## The mean nearest-neighbour distance of AlInAs2 (P-4m2) as a function of shear strain between [001] and [100], with a search for a target value

The question is which shear strain between [001] and [100] brings the mean nearest-neighbour distance of AlInAs2 (P-4m2) to 2.506 Å within 0.001 Å. I calculate this with PBEsol in GPAW. The available settings are 0, +1.5, +3 and +4.5 %, and I have no runs between them.

The run at +4.5 % comes first and gives 2.497 Å. The first run uses the setting at one end of the range and gives a value that is too low. Only settings on one side remain, so +3 % comes next. It gives 2.502 Å.

From a straight line through the last two points, the target should lie at about +1.8 %. The closest setting I can use is +1.5 %, and it gives 2.506 Å. It meets the target of 2.506 Å within the tolerance, so I made no further runs.